Among 12 films that contain copper, we search for a maximum atomic spin moment of 3.100 μB, with a tolerance of 0.100 μB. The maximum atomic spin moment is calculated for one candidate after another, with PBEsol in SIESTA.

The following table gives the density of states near the Fermi level of every candidate, taken from earlier calculations.

\begin{tabular}{lrrr}
\hline
candidate & crystal structure & film & DOS within 0.2 eV of the Fermi level (states/eV per atom) \\
\hline
Co2Ni2CuPt(001) & – & 10 Å, Cu at the surface & 1.141 \\
Ni6CuPt(111) & – & 8 Å, Pt at the surface & 1.611 \\
ZrTiCu(001) & – & 11 Å, Ti at the surface & 1.010 \\
CoCuAg2(100) & Ama2 & 8.6 Å & 0.930 \\
AlCoCu(110) & half-Heusler & 9.7 Å & 0.857 \\
FeNiCuO3(001) & – & 13 Å, Cu at the surface & 0.625 \\
Co2Cu(001) & P2/m & 18.2 Å & 1.094 \\
FeNiCu(11-20) & P3m1 & 3.7 Å & 0.821 \\
Ni3Cu(111) & – & 8 Å, Cu at the surface & 1.383 \\
Ni2Cu2Ru(001) & C2/m & 4.1 Å & 1.062 \\
Co2Ni2Cu(001) & Immm & 6.2 Å & 1.247 \\
Ni2Cu(110) & – & 7 Å, Cu at the surface & 1.225 \\
\hline
\end{tabular}

For films that contain copper, earlier results show that the density of states near the Fermi level and the maximum atomic spin moment mostly move in opposite ways. So a higher density of states near the Fermi level points to a smaller maximum atomic spin moment. I chose candidates with this in mind.

Our first candidate is Co2Ni2CuPt(001), with a calculated maximum atomic spin moment of 1.743 μB. The result is below the target. The next candidate should have a lower density of states near the Fermi level. We choose FeNiCu(11-20), at 0.821 states/eV per atom. It gives 3.040 μB. This is within the tolerance of the target. So this is the crystal we were looking for.